## Search for the biaxial strain in the (001) plane that gives NiPtIr2Si4 (Pm) a target density

The question is at which biaxial strain in the (001) plane the density of NiPtIr2Si4 (Pm) reaches 11.292 g/cm³, within 0.020 g/cm³. Calculations with PBEsol in VASP answer it. The set of accessible settings is limited to -3, -2, -1 and 0 %.

A first run at 0 % gives 11.218 g/cm³.

Status: the value is too low. Known relation: stretching a crystal usually lowers its density. Next setting: -2 %. Result: 11.466 g/cm³.

By a straight line through the last two points, the target lies near -0.6 %. -1 % is the nearest setting available. It yields 11.342 g/cm³.

The search ends without a match. The target, 11.292 g/cm³, falls between the results for -1 % and 0 %. These two settings are adjacent. Neither lies within the tolerance. The best result is 11.342 g/cm³, obtained with -1 %. Interpolating linearly gives about -0.6 %.